Which biaxial strain in the (10-10) plane yields the wanted volume per atom for TiS (NiAs type)

The volume per atom of TiS (NiAs type) should come to 14.830 Å³, within 0.020 Å³. The biaxial strain in the (10-10) plane that achieves this is sought with r2SCAN in the unnamed plane-wave code. The available settings are -2.4, -1.6, -0.8 and 0 %, and nothing in between can be run.

Starting at -1.6 % yields 14.597 Å³. The value so far is too low. Since stretching a crystal usually gives it more volume, the next setting is 0 %. It gives 14.827 Å³. Close enough to 14.830 Å³. The search stops after two runs.